# Finding the strain along [11-20] under uniaxial stress that gives SiC (R3m) the wanted minimum direct gap

The question addressed here is at which strain along [11-20] under uniaxial stress the minimum direct gap of SiC (R3m) reaches 2.95 eV, within 0.01 eV, and calculations with tblite at the GFN1-xTB level are used to answer it. Structural relaxation preceded the calculations and was performed with PBE. Because runs can be performed only at -3, -2, -1 and 0 %, the discussion that follows is confined to these settings.

The first run, at 0 %, gives 2.97 eV. A value that is too high at the very end of the range leaves only the settings on one side to be tried, and the search accordingly moved to -1 %, where the result was 2.94 eV. As this result falls within the tolerance around the target of 2.95 eV, the search stopped at this point. Interpolated between the runs, the setting for a value of precisely 2.95 eV is about -0.67 %.